We look for the biaxial strain in the (10-10) plane at which Li3N (P6/mmm) has a minimum direct gap of 1.65 eV. A deviation of up to 0.02 eV is accepted. The calculations use r2SCAN in Quantum ESPRESSO. The structures used here were not relaxed with the same method. Their relaxation had been done with PBEsol. We can run calculations at the following settings only: -3, -1.5, 0, +1.5 and +3 %.

At +1.5 %, the first run gives 1.54 eV. The value so far is too low. The direction of change is not yet known. A run at 0 % is made to find it. It gives 1.66 eV. That meets the target of 1.65 eV. No further runs are needed.